**Finding a target band gap among crystals that contain oxygen**

Which of 8 crystals that contain oxygen has a band gap of 6.39 eV, within 0.20 eV? The band gap is calculated with HSE03 in VASP, one candidate at a time. Relaxation of the structures had been done with r2SCAN ahead of these runs. For guidance, the known mean atomic mass of each candidate appears in the following table.

| candidate | mean atomic mass (u) |
|---|---|
| Ag2CO3 (P6_3/mmc) | 46.0 |
| TiGe2O6 (C2/c) | 32.1 |
| Bi2O3 (R-3c) | 93.2 |
| CO2 (P6_222) | 14.7 |
| ZnCdO2 (P4/mmm) | 52.4 |
| ZrHf2GeO8 (C222) | 54.1 |
| SrCaC2O6 (Pmc2_1) | 24.8 |
| ZnCdO2 (Pmn2_1) | 52.4 |

Among crystals that contain oxygen, earlier results show that a higher mean atomic mass mostly goes with a smaller band gap, and the choice follows this.

First up: ZrHf2GeO8, with a band gap of 5.43 eV.

That is too low, so a crystal with a lower mean atomic mass is next: Ag2CO3, whose mean atomic mass is 46.0 u. It gives 2.07 eV.

Contrary to the rule of thumb, Ag2CO3 takes the result away from the target, showing that mean atomic mass is not the whole story. Searching continues. Since the result falls short of the target, CO2 follows, with a lower mean atomic mass of 14.7 u, and yields 8.24 eV.

From the last two results, a straight line points to a mean atomic mass near 24.1 u. Running SrCaC2O6, at 24.8 u, gives 6.48 eV.

That matches the target of 6.39 eV, so this is the crystal the search was looking for. Total: four runs.